Tuning the band gap of LaAlO3 (cubic perovskite) by varying the strain along [001] under uniaxial stress

This section finds the strain along [001] under uniaxial stress that gives LaAlO3 (cubic perovskite) a band gap of 4.79 eV, within 0.02 eV. All runs used HSE06@PBE as implemented in GPAW 26.7.0. The crystal structures had been relaxed beforehand with PBE. Only 0, +1, +2 and +3 % are available as settings for the runs.

A first calculation at 0 % yields 5.11 eV.

Since the first run used an extreme setting and came out too high, the search could only continue in one direction. +1 % was next and gave 4.95 eV.

A straight line through the last two runs reaches the target at about +2.0 %. The nearest available setting is +2 %, which gives 4.79 eV.

This is within the tolerance, and the search ends.